The question is which biaxial strain in the (110) plane brings the strain normal to the plane of ZrHfO4 (P-4m2) to −0.65 %, within 0.06 %. It is answered with PBE in Quantum ESPRESSO 7.5. Values are available at -1.6, -0.8, +0.8 and +1.6 %. Other settings have no entries.

The search begins at −0.8 %, with a result of 0.32 %. So far the result is too high. We know that a crystal that is stretched in a plane usually gets thinner across it. This points to +0.8 %, which gives −0.32 %.

By a straight line through the last two points, the target lies at about +1.62 %. Nearest setting: +1.6 %. Result: −0.64 %. This is within the tolerance. The search ends here.